**Selecting one of the crystals of three elements by its minimum direct gap**

The search covers 16 crystals of three elements. Target: a minimum direct gap of 6.763 eV, within 0.200 eV. Each run is one PBE0 calculation in the unnamed plane-wave code for one candidate. We already know the volume per atom of every candidate from earlier calculations. Here they are.

| candidate | structure | volume per atom (Å³) |
|---|---|---|
| InSbF6 | R-3 | 17.940 |
| AlGa3P4 | R3m | 20.389 |
| CaGeO3 | R-3 | 11.554 |
| Sn5PbTe6 | C2/m | 32.558 |
| CuBSe2 | I-42d | 16.956 |
| Ga3AlN4 | R3m | 11.121 |
| InPF6 | R-3 | 15.983 |
| InAsF6 | R-3 | 16.825 |
| Ga2In5As7 | R3m | 26.799 |
| GaCuSe2 | I-42d | 22.117 |
| AlCuSe2 | I-42d | 21.903 |
| Bi2SeO2 | I4/mmm | 18.393 |
| ZnGeSb2 | I-42d | 28.556 |
| Ga2In5P7 | R3m | 24.098 |
| W2SO5 | P4mm | 19.115 |
| Ga3AlAs4 | R3m | 22.883 |

Among crystals of three elements, earlier results link volume per atom and minimum direct gap: those with a larger volume per atom mostly have a smaller minimum direct gap. This helps us pick. We start with AlGa3P4. The result is 3.307 eV. Below the target. Next candidate: CaGeO3, with a smaller volume per atom of 11.554 Å³. Result: 6.958 eV. The result is within the tolerance of the target. We have found the crystal.